The task is to find, among 9 films that contain gallium, a crystal whose electron affinity is 5.1 eV, within 0.1 eV. Each candidate is calculated in turn with PBEsol as implemented in VASP 6.6.1. For each candidate, the band gap from earlier calculations is given in the table below.

```
candidate,crystal structure,film,band gap (eV)
Ga2In2SbAsP2(11-20),–,"8 Å, Sb at the surface",1.3
AlGa2AsP2(010),Cm,3.9 Å,1.8
Al2Ga2InP5(11-20),R3m,5.9 Å,0.4
InGaZnO4(11-20),R3m,8.3 Å,1.4
GaSb(110),–,"9 Å, Sb at the surface",0.5
GaIn2As3(100),Imm2,8.4 Å,0.9
Ga3AsP2(110),Cmc2_1,11.4 Å,1.3
AlGaAsN(11-20),P3m1,7.1 Å,0.5
GaInAs2(100),–,"12 Å, As at the surface",0.9
```

Earlier results for films that contain gallium show a tendency for the electron affinity to be smaller when the band gap is larger. This is used to guide the selection. We start with Ga2In2SbAsP2(11-20), which gives 3.8 eV. The value falls short of the target, so we turn to a smaller band gap and calculate Al2Ga2InP5(11-20) (0.4 eV), which yields 5.1 eV. No further crystals need to be examined, since this one meets the target within the tolerance.